I search 12 crystals that contain magnesium for a formation energy of -2.427 eV/atom, within 0.090 eV/atom, calculating each candidate in turn with SevenNet-0 in SevenNet 0.13.0. From earlier calculations I already have the volume per atom for every candidate:

```
candidate           volume per atom (Å³)
Mg2Zn3CdO6 (P31m)                   13.0
MgZnCd2S4 (R3m)                     23.8
Mg2HfSiO6 (R3)                      10.3
MgCd2S3 (P3m1)                      25.2
MgZn5Se3S3 (P3m1)                   22.4
Mg2ScNbO6 (P4/mmm)                  12.8
MgAg2SiS4 (I-4)                     22.3
Mg2SiSnN4 (I-4)                     12.6
Mg2HgTe2Se (P3m1)                   32.7
Mg3CdS4 (Amm2)                      24.9
MgTi2Se2S2 (C2/m)                   19.3
La2MgTiO6 (P2_1/c)                  12.5
```

For crystals that contain magnesium, earlier results link a larger volume per atom to a higher formation energy in most cases. I pick candidates with this in mind.

I start with MgAg2SiS4, which gives -0.650 eV/atom. The result is above the target. Next is Mg2HfSiO6, with a smaller volume per atom of 10.3 Å³, which gives -2.921 eV/atom. The result is below the target. Next is Mg2ScNbO6, with a larger volume per atom of 12.8 Å³, which gives -2.381 eV/atom. This is the crystal I was looking for, so the search ends here.